The task is to find the biaxial strain in the (0001) plane that gives Si7GeSn2 (R3m) a density of 3.57 g/cm³ within 0.02 g/cm³. Each run is an r2SCAN calculation in VASP 6.6.1. Calculations can only be done at -3, -1.5, 0, +1.5 and +3 %.

A first calculation at 0 % returns 3.65 g/cm³.

So far the value is too high. The next setting follows from the fact that stretching a crystal usually lowers its density, which points to +1.5 %. Its result is 3.56 g/cm³.

With this result inside the tolerance, the search is complete after two runs.